Finding a target maximum zone-centre phonon frequency without LO shift among crystals of three elements

Among 13 crystals of three elements, one with a maximum zone-centre phonon frequency without LO shift of 296.33 cm⁻¹, within 20.00 cm⁻¹, was sought. Each candidate was calculated in turn with PET-MAD-S 1.6 in UPET 0.3.1.

The bulk modulus of each candidate was known from earlier calculations and is listed below.

| candidate | structure | bulk modulus (GPa) |
|---|---|---|
| Nb5CN4 | R-3m | 271.99 |
| Ta2W2Mo | I4mm | 187.45 |
| GaAlP2 | R3m | 79.61 |
| ZrHfB2 | Pmc2_1 | 155.98 |
| Y3GeF5 | P-62m | 65.14 |
| Ga2CS | P3m1 | 92.80 |
| WSiC2 | R3m | 237.21 |
| Hf4RuN5 | I4/mmm | 229.29 |
| Hf3C2N | I4/mmm | 222.69 |
| Cd4TeS3 | P3m1 | 53.28 |
| Al4AsP3 | R3m | 76.61 |
| HfAgGe | I4/mmm | 128.49 |
| LaZnHg2 | Heusler | 67.97 |

The choice of the next candidate was guided by earlier results for crystals of three elements: in these, a higher bulk modulus was mostly found together with a higher maximum zone-centre phonon frequency without LO shift.

1. The first candidate was ZrHfB2, with a maximum zone-centre phonon frequency without LO shift of 667.70 cm⁻¹.
2. The result was above the target, and the next candidate was chosen with a lower bulk modulus. This was Cd4TeS3 (53.28 GPa), which gave 291.40 cm⁻¹.

The search ended here, since this crystal was the one being looked for.